Target: a basal-plane phonon-limited resistivity at 300 K of 20.94 μΩ cm, within 0.90 μΩ cm, among 13 crystals of space group P3m1. Candidates are computed one by one using PBEsol in the unnamed code.

The Drude plasma energy of each candidate is known from earlier calculations and listed below.

| candidate | Drude plasma energy (eV) |
|---|---|
| Ta2NbCN2 | 4.0 |
| ZrHf2CN2 | 7.0 |
| TaWMoP3 | 4.6 |
| TaWMoAs3 | 4.3 |
| RhRu | 7.7 |
| Ta2NbVC2 | 2.5 |
| Al3NiAg | 5.5 |
| WMoGeC | 4.1 |
| NiRhRu2 | 6.5 |
| ZrHf2C2N | 5.4 |
| HfMoPC | 3.2 |
| In2AuPd2 | 6.4 |
| Al3NiCuRu | 5.3 |

Earlier results for crystals of space group P3m1 show that those with a higher Drude plasma energy mostly have a lower basal-plane phonon-limited resistivity at 300 K, which guides the choice.

The search begins with Al3NiCuRu, at 17.23 μΩ cm. Too low. Next is TaWMoAs3, with the lower Drude plasma energy of 4.3 eV, giving 27.83 μΩ cm. A linear estimate from the last two results points to a Drude plasma energy near 4.9 eV, so we take TaWMoP3 (4.6 eV), the nearest remaining, and get 21.05 μΩ cm. The result is within tolerance, so this is the crystal sought, and the search ends after three runs.